**Finding the pressure that gives InTe (rock salt) the wanted lattice parameter a**

The question is at which pressure the lattice parameter a of InTe (rock salt) reaches 6.1270 Å, within 0.0080 Å. I answered it with PBE+D3 calculations in CP2K. The runs are limited to 0, 1, 2, 3 and 4 GPa.

The first run, at 0 GPa, gives 6.2545 Å. The current value is too high. The relevant fact here is that pressure usually shortens the lattice parameters. Following it, the next setting is 1 GPa. That run gives 6.2092 Å. Drawing a straight line through the last two points puts the target near 2.8 GPa. The nearest setting I can use is 3 GPa. It gives 6.1316 Å. That is close enough to the target of 6.1270 Å, and I stopped there.